Among 12 films with (110) faces that contain oxygen, one with an ionisation energy of 6.2 eV (tolerance 0.1 eV) is sought. Candidates are calculated one after the other with r2SCAN in the unnamed plane-wave code. The table below gives the band gap of the candidates, as obtained in earlier calculations.

```
candidate         crystal structure                    film  band gap (eV)
MgZn4O5(110)                 I4/mmm                   6.4 Å           1.66
Si2N2O(110)                  Cmc2_1                  14.1 Å           4.33
ThGeO4(110)                I4_1/amd                  12.8 Å           4.17
In2Ge2O7(110)                  C2/m                   5.2 Å           2.35
YPO4(110)                  I4_1/amd                  12.2 Å           5.51
LaSO(110)                      Cmce                  13.4 Å           2.07
SnO2(110)                      Pbcn                   7.3 Å           2.01
Th5Si5S4O16(110)                  –  13 Å, S at the surface           2.54
InHO2(110)                   Pmn2_1                  13.6 Å           2.15
Ba2FeBiO6(110)                Fm-3m                   5.8 Å           1.21
ZrO2(110)                    P2_1/c                   3.6 Å           4.29
WSiO4(110)                   I4_1md                   4.3 Å           0.90
```

Since earlier results for films with (110) faces that contain oxygen show that a larger band gap mostly goes with a higher ionisation energy, the band gap serves as a guide in this search.

The search begins with ThGeO4(110). Its calculated ionisation energy is 7.3 eV.

Since the value is too high, the next candidate is Th5Si5S4O16(110), with a smaller band gap of 2.54 eV. Its result is 6.2 eV.

Since this is within the tolerance of the target, no further crystals need to be examined.